### Finding the biaxial strain in the (110) plane that gives SiGe (zinc blende) the wanted density

Using PET-MAD-S 1.6 in UPET, we look for the biaxial strain in the (110) plane at which SiGe (zinc blende) has a density of 4.00 g/cm³, give or take 0.01 g/cm³. Calculations are only available at the following settings: -1.6, -0.8, 0, +0.8 and +1.6 %.

To begin with, we calculate at 0 % and get 3.91 g/cm³. The value so far is too low. Since stretching a crystal usually lowers its density, the next setting to try is -1.6 %, which gave 4.00 g/cm³. This is close enough to the target of 4.00 g/cm³, and the search ends after two runs.